Selecting from crystals that contain zinc by longitudinal speed of sound

One at a time, 12 crystals that contain zinc are calculated with r2SCAN in GPAW 26.7.0 until one has a longitudinal speed of sound of 5.2 km/s, within 0.1 km/s.

Each candidate comes with a known mean atomic mass, listed below.

| candidate | structure | mean atomic mass (u) |
|---|---|---|
| ZnTe | P6_422 | 96.49 |
| ZrZn2 | cubic Laves | 73.99 |
| ZnIr | CsCl type | 128.80 |
| ZnCd3Te3S | Amm2 | 102.18 |
| MgZnSe2 | P-6m2 | 61.91 |
| YZn | CsCl type | 77.14 |
| ZnIn2Se2S2 | Cmm2 | 73.87 |
| ZnCd2Te3 | P3m1 | 112.17 |
| YZn | R-3m | 77.14 |
| Zn2InCuS4 | I-42m | 54.67 |
| ZnAlAsS | R3m | 49.84 |
| Li2ZnSiS4 | I-4 | 29.45 |

Earlier results for crystals that contain zinc show that those with a higher mean atomic mass mostly have lower values of longitudinal speed of sound. This guides the choice.

First comes ZnIn2Se2S2, which gives 3.9 km/s.

That is too low, so a crystal with a lower mean atomic mass comes next: Li2ZnSiS4, with 29.45 u. It gives 5.6 km/s.

A linear estimate from the last two results points to a mean atomic mass of about 39.90 u. The nearest remaining candidate is ZnAlAsS, at 49.84 u, which gives 5.7 km/s.

The step to ZnAlAsS went away from the target despite the rule of thumb. Since the mean atomic mass is not all that counts, the search goes on. As the value is too high, I went on to MgZnSe2, whose mean atomic mass of 61.91 u is higher. The calculation gives 4.3 km/s.

By a straight line through the last two points, the target lies at a mean atomic mass near 54.15 u. The closest candidate left, Zn2InCuS4 at 54.67 u, yields 5.2 km/s.

This crystal is the one looked for, found after five runs.